Goal: find the pressure at which the lattice parameter a of SnSbF (P-6m2) reaches 4.541 Å, within 0.007 Å. Calculations with PBE+D3(BJ) in VASP. Runs are possible only at 0, 2, 4 and 8 GPa.

The starting run, at 4 GPa, yields 4.469 Å. As pressure usually shortens the lattice parameters, a value that is too low calls for a step toward 2 GPa. That run gives 4.504 Å. Straight-line estimate: -0.1 GPa. Next run at 0 GPa, the nearest available, returns 4.545 Å. The target is met within tolerance after three runs. No further runs.